The question is at which pressure the minimum optical phonon frequency of ZnGeN2 (R3m) reaches 116.11 cm⁻¹, within 0.50 cm⁻¹. I answered it with PBEsol calculations in VASP 6.6.1. For this one, runs can be done at 0, 5, 10 and 15 GPa and nowhere in between.

I started at 0 GPa, which gives 120.08 cm⁻¹. Too high on the first try, and that try was already at one end of the range. So the remaining candidates all lie on one side, and the next run uses 5 GPa, giving 116.29 cm⁻¹. That meets the target within the tolerance, and the search ends here.